The density of crystals of space group Pm-3m and the selection of a candidate

To find which of 13 crystals of space group Pm-3m reaches a density of 12.2 g/cm³ within 0.4 g/cm³, the candidates are calculated one by one with PBE in VASP. Listed below is the mean atomic mass of each candidate, which is already known.

```
candidate,mean atomic mass (u)
Zr2B3,43.0
Ti3ZnH,42.0
Mg3SiN,23.0
Hf3ZnIr,158.6
InC3S,36.6
MgTeF6,33.2
Ta4Ag,166.3
Si2C3,18.4
W3Si2,121.5
AgRu3Si,87.8
Mg3SeO,33.6
La2O3,65.2
GeSn3P,91.9
```

As earlier results for crystals of space group Pm-3m show, those with a higher mean atomic mass tend to have a higher density, which serves as a guide in choosing candidates.

For GeSn3P, the first candidate, the density comes out as 4.9 g/cm³. With the value too low, Ta4Ag follows, having a higher mean atomic mass of 166.3 u. It gives 12.2 g/cm³. The tolerance is satisfied, which identifies this crystal as the one the search was looking for.